Selecting from crystals that contain germanium by effective electron mass

To find an effective electron mass of 0.212 mₑ, within 0.010 mₑ, among 12 crystals that contain germanium, we calculate the effective electron mass of single candidates in turn, with PBEsol in GPAW.

Below is the band gap of each candidate, taken from earlier calculations.

```
candidate	band gap (eV)
Ba3GeS4 (Pm-3m)	1.177
Ge2SiN4 (Imma)	2.290
Sr3GeTe (P3m1)	0.408
HfSi2Ge2Sn3O16 (C2)	2.056
Si7GeC8 (F-43m)	1.333
GeO2 (R32)	3.117
Mg2Cd2SiGeO8 (Imm2)	1.717
BeGeAs2 (I-42d)	0.548
Ge3Sn3N8 (R3)	0.699
CdGeO3 (R-3c)	1.078
CsGeI2Cl (Pmmm)	1.659
Hf2GeSnO8 (Immm)	1.938
```

To choose the next candidate, we use a trend seen in earlier results for crystals that contain germanium: where the band gap is larger, the effective electron mass is mostly larger as well.

The search opens with Si7GeC8. Its effective electron mass is 0.309 mₑ. Since we are above the target, we choose a crystal with a smaller band gap. Ge3Sn3N8, at 0.699 eV, gives 0.132 mₑ. The last two results, joined by a straight line, reach the target at a band gap of roughly 0.986 eV. CdGeO3, with 1.078 eV, is the nearest candidate left, and its result is 0.178 mₑ. A linear estimate from the last two results points to a band gap of about 1.358 eV. Of those left, Ba3GeS4 is nearest at 1.177 eV. It gives 0.209 mₑ. This is the crystal we were looking for, and the search ends here after four runs.